AlIn4P5 (R3m): biaxial strain in the (0001) plane required for a given density

Problem: at which biaxial strain in the (0001) plane does the density of AlIn4P5 (R3m) reach 4.524 g/cm³, within 0.010 g/cm³? Calculations with LDA in CP2K answer this. The set of settings for which results can be obtained is limited to -3, -2, -1 and 0 %.

At 0 %, the first run yields 4.460 g/cm³. With the value too low, the next setting is chosen on the side indicated by physics: stretching a crystal usually lowers its density. This gives −1 %, with the result 4.522 g/cm³. The tolerance is met, so no further run is needed.